For MgZn2O3 (R3), the question is which pressure gives a mean nearest-neighbour distance of 1.951 Å, to within 0.003 Å. It is answered with SevenNet-0 calculations in SevenNet. Runs can be performed only at 0, 5, 10 and 15 GPa.

The first run, at 0 GPa, gives 1.996 Å. Because pressure usually brings the atoms closer together, a value that is too high points towards 10 GPa. That setting yields 1.950 Å. That is close enough to 1.951 Å, and the search finishes here. Interpolation between the runs puts exactly 1.951 Å at about 9.78 GPa.